## Finding the pressure that gives Sr2H2BrCl (P4mm) a target band gap

We ask at which pressure the band gap of Sr2H2BrCl (P4mm) reaches 2.603 eV, within 0.050 eV. We answer this with PBEsol calculations in FLEUR. Calculations are available only at 0, 4, 8, 12 and 16 GPa.

The initial setting is 0 GPa. It yields 3.677 eV.

The first run used a setting at one end of the range and gave a value that is too high. Only settings on one side remain. The next run therefore uses 8 GPa, which gives 3.076 eV.

The last two runs define a straight line. This line meets the target at about 14.3 GPa. We use 16 GPa, the nearest available setting, and obtain 2.589 eV.

The target, 2.603 eV, is thus met within the tolerance. In total the search took three runs.